The problem is to find which of 17 crystals that contain silicon has a band gap of 7.494 eV, within 0.300 eV. The band gap is calculated with HSEsol in VASP 6.6.1, for one candidate at a time. The geometries were not optimized anew: they had been relaxed beforehand with LDA.

The table below gives the mean atomic mass of every candidate, which is known beforehand.

```
candidate	structure	mean atomic mass (u)
Sc2Si2O7	C2/m	23
TaAlSi2O8	I-4m2	33
SiO2	C222_1	20
LaNbSi2O8	I-4m2	35
SiGe9	R3m	68
Si3Ge	P3m1	39
Si4Ge3Sn	Pmm2	56
Sc4ZrHfSi2O14	Cm	33
Y4ZrHfSi2O14	Cm	41
LaNbSiGeO8	I-4m2	38
SiGe2Sn	Cm	73
Si2Ge9Sn	Cm	69
W2MoSi6	C222	70
SiPbO3	cubic perovskite	57
SiO2	P3_121	20
In2Si2O7	C2/m	36
SiGeO4	P2_1	27
```

Among crystals that contain silicon, a higher mean atomic mass has mostly gone together with a smaller band gap in earlier results. We use this tendency to choose among the candidates. Starting with TaAlSi2O8, we obtain 5.620 eV. The value lies below the target, which points to a crystal with a lower mean atomic mass. For SiO2 (C222_1), with 20 u, the result is 7.486 eV. The value is within the tolerance of the target, and this crystal is the one sought.